## Finding the thickness of a film with (110) faces that gives PbSe (rock salt) a target band gap

The target is a band gap of 0.849 eV for PbSe (rock salt), within 0.040 eV. We calculate with PBE in FLEUR MaX-R8.1 to locate the thickness of a film with (110) faces that gives it. Runs are available at 4.4, 8.8, 13.2 and 17.6 Å and at no other setting.

The search begins at 4.4 Å, which gives 1.570 eV. The opening run at the edge of the range returns a value above the target. That leaves settings on one side only, and 8.8 Å comes next, with a result of 1.158 eV. Since the last step goes the right way but stops short, we move on to 17.6 Å and get 0.829 eV. That meets the target of 0.849 eV within the tolerance, and the search stops after three runs.

The next table gives each run from the description above in its original order.

```
thickness (Å)  band gap (eV)
4.4                    1.570
8.8                    1.158
17.6                   0.829
```